## Crystals of space group I-42d selected by effective hole mass

Which of 10 crystals of space group I-42d has an effective hole mass of 0.22 mₑ, to within 0.02 mₑ? The effective hole mass is obtained candidate by candidate from GLLB-SC calculations in GPAW 26.7.0. The geometries used here come from an earlier relaxation with PBEsol. Values of minimum direct gap for the candidates, obtained in earlier calculations, are collected in the table below.

| candidate | minimum direct gap (eV) |
|---|---|
| LiGaTe2 | 2.9 |
| LiInTe2 | 2.6 |
| CuPN2 | 4.1 |
| ZnSiAs2 | 1.9 |
| CuBS2 | 3.1 |
| ZnSnP2 | 1.7 |
| SiTe2 | 2.0 |
| GaAgTe2 | 0.8 |
| LiAlTe2 | 3.9 |
| AlInAs2 | 1.7 |

Earlier results for crystals of space group I-42d show that those with a larger minimum direct gap mostly have a larger effective hole mass. This trend guides the choice of candidates.

Calculated first, ZnSnP2 has an effective hole mass of 0.19 mₑ.

As the result falls short of the target, the next candidate has a larger minimum direct gap. This is ZnSiAs2, at 1.9 eV, which gives 0.21 mₑ.

With its result inside the tolerance, this crystal is the one sought, and no further candidates are examined.